For Ga4In4Se7S (P3m1), the biaxial strain in the (0001) plane giving a volume per atom of 26.140 Å³ (within 0.060 Å³) is determined by a series of r2SCAN+D3(BJ) runs in VASP 6.6.1. Calculations are available for -1.5, -0.75, 0, +0.75 and +1.5 % only.

A first run at 0 % gives 26.574 Å³. So far the value is too high. -0.75 % is tried next, since stretching a crystal usually gives it more volume. It gives 26.298 Å³.

From the last two runs, a straight line suggests about -1.18 %. The closest setting available is -1.5 %, which yields 26.014 Å³. The results for the neighbouring settings -1.5 % and -0.75 % bracket the target of 26.140 Å³, and no setting in between is available. Neither is within the tolerance. -1.5 % is closest, with 26.014 Å³. By linear interpolation the target corresponds to about -1.17 %.

The runs are summarised in the following table, in the order in which they were carried out.

```json
[
  {"strain (%)": 0, "volume per atom (Å³)": 26.574},
  {"strain (%)": -0.75, "volume per atom (Å³)": 26.298},
  {"strain (%)": -1.5, "volume per atom (Å³)": 26.014}
]
```